At which strain along [100] under uniaxial stress does ZrHfMo4O16 (C2/m) reach a volume per atom of 16.61 Å³, within 0.02 Å³? PET-OMAD-S calculations in UPET answer this. Runs are possible only at 0, +1, +2 and +3 %.

The first run, at 0 %, gives 16.45 Å³. So far the value is too low, and stretching a crystal usually gives it more volume. This points to +2 %, giving 16.67 Å³. The last two runs, joined by a straight line, point to about +1.5 %. At +1 %, the closest available, the result is 16.60 Å³. This lies within the tolerance. Done after three runs.